The question is which of 9 crystals that contain fluorine has a density of 3.08 g/cm³, within 0.20 g/cm³. I calculated the density for one candidate at a time, with PBE in VASP. The mean atomic mass is already known for each candidate. Here it is:

| candidate | mean atomic mass (u) |
|---|---|
| Si3F (P4/mmm) | 25.8 |
| ScTa3F (P-6m2) | 121.4 |
| HfH3F (P4mm) | 40.1 |
| MgAg2F6 (Fm-3m) | 39.3 |
| CdF3 (Pmmn) | 42.4 |
| Na2BrF (R-3m) | 36.2 |
| EuSiF (P4/mmm) | 66.3 |
| B2F3 (R-3m) | 15.7 |
| CuF (P6_3/mmc) | 41.3 |

Earlier results tell us something about crystals that contain fluorine. When the mean atomic mass is higher, the density is mostly higher too. I relied on that.

1. MgAg2F6 came first. Its density is 5.32 g/cm³.
2. Too high, so I picked B2F3, whose mean atomic mass is lower at 15.7 u. Its result is 2.24 g/cm³.
3. From the last two runs, a linear estimate gives a mean atomic mass of roughly 22.1 u. Si3F has 25.8 u, the nearest of those left. The result is 3.04 g/cm³.

So this is the crystal that meets 3.08 g/cm³.